Using rev-vdW-DF2 in VASP, candidates from 9 crystals that contain germanium are calculated in turn to find a volume per atom of 26.0 Å³, within 0.7 Å³. Each candidate is listed with its mean atomic mass, which is already known.

```
candidate,structure,mean atomic mass (u)
GeSe,Ibam,75.80
MgGeO2,C2/m,32.23
MgGeO3,Pnma,28.99
CdGeAs2,I-42d,83.72
PdGeS3,C2/m,55.05
Ge3PbTe2SeS,Pm,98.92
MnIn2GeTe5,P3m1,110.58
TaSi6Ge2C5,R3m,39.63
InTlGeI3Cl3,R3m,97.65
```

Earlier results for crystals that contain germanium show that those with a higher mean atomic mass mostly have a larger volume per atom. This guides the choice.

First candidate: PdGeS3, with a volume per atom of 21.4 Å³. Since the value is too low, GeSe is tried next for its higher mean atomic mass of 75.80 u. It gives 24.4 Å³. The last two results give a linear estimate of about 86.87 u for the mean atomic mass. Among the remaining crystals CdGeAs2 is closest, at 83.72 u. It gives 25.9 Å³. This is the crystal sought, and the search ends.